Screening crystals that contain niobium for a target formation energy

Among 15 crystals that contain niobium, I look for one with a formation energy of −0.3445 eV/atom, within 0.0300 eV/atom, calculating one candidate at a time with PET-OMat-S in UPET. Here is the mean nearest-neighbour distance for each candidate, as known from earlier calculations.

<table>
<tr><th>candidate</th><th>structure</th><th>mean nearest-neighbour distance (Å)</th></tr>
<tr><td>HfNbC2</td><td>P-6m2</td><td>2.3104</td></tr>
<tr><td>NbVN2</td><td>P3m1</td><td>1.9332</td></tr>
<tr><td>Nb6SiPb</td><td>Pm-3</td><td>2.6163</td></tr>
<tr><td>TaNb3N4</td><td>Pm</td><td>2.0702</td></tr>
<tr><td>Nb4WCN4</td><td>R3m</td><td>2.1897</td></tr>
<tr><td>TiNb3Co8</td><td>P3m1</td><td>2.4858</td></tr>
<tr><td>NbAl3Ni2</td><td>P4/mmm</td><td>2.5549</td></tr>
<tr><td>TaNbN2</td><td>P3m1</td><td>2.0028</td></tr>
<tr><td>Ta2Nb4C3</td><td>C2/m</td><td>2.1952</td></tr>
<tr><td>TiNbCo2</td><td>P4/mmm</td><td>2.5571</td></tr>
<tr><td>TiNb3Ru4</td><td>Cmmm</td><td>2.6861</td></tr>
<tr><td>TaNb3Si8</td><td>C222</td><td>2.5667</td></tr>
<tr><td>TiNbCu2</td><td>Pmmm</td><td>2.6343</td></tr>
<tr><td>Nb2CN</td><td>Imma</td><td>2.1944</td></tr>
<tr><td>NbMo5N6</td><td>C2/m</td><td>2.1673</td></tr>
</table>

Earlier results for crystals that contain niobium show that those with a larger mean nearest-neighbour distance mostly have a higher formation energy, and I use that to guide the choice.

TaNb3Si8 goes first, at −0.5297 eV/atom.

The value is too low. Next is TiNb3Ru4, with a larger mean nearest-neighbour distance of 2.6861 Å, and it gives −0.3267 eV/atom.

It falls within the tolerance, so this crystal is the one, found after two runs.